BaSrZr2O6 (Amm2): adjusting biaxial strain in the (001) plane to reach a prescribed mean nearest-neighbour distance

The question addressed is which biaxial strain in the (001) plane brings the mean nearest-neighbour distance of BaSrZr2O6 (Amm2) to 2.218 Å, within 0.001 Å. Answers are obtained from PBEsol calculations carried out in VASP 6.6.1. Within this study, a crystal can be evaluated at -1, -0.5, 0, +0.5 and +1 % only.

Starting at 0 %, one obtains 2.212 Å.

The result up to this point is too low. Given that stretching a crystal usually moves its atoms apart, the setting +1 % is examined next. It gives 2.223 Å.

The last two results, joined by a straight line, point to about +0.55 %. Calculation at the nearest available setting, +0.5 %, returns 2.218 Å.

This value satisfies the tolerance, and the search therefore ends.

The runs described above are listed below in the order in which they were carried out.

```
strain (%)  mean nearest-neighbour distance (Å)
0                                         2.212
1                                         2.223
0.5                                       2.218
```